At what thickness of a film with (001) faces does SiGeN2O (P2_1) reach an electron affinity of 3.775 eV, within 0.020 eV? To find out, I run calculations with r2SCAN+D3(BJ)-ATM in the unnamed plane-wave code. Runs are possible only at the following settings: 4.8, 9.6, 14.4 and 19.2 Å.

Starting at 19.2 Å, the calculation gives 3.421 eV. The value from the first run, taken at an end of the range, was too low. The settings left to try all lie on the same side of it. Of these, 14.4 Å is next, with a result of 3.443 eV. The value changed the right way but not enough, so I go on to 9.6 Å, which gives 3.505 eV. The last step went the right way but not far enough, so the next run is at 4.8 Å. It gives 3.766 eV. This meets the target of 3.775 eV within the tolerance, which ends the search.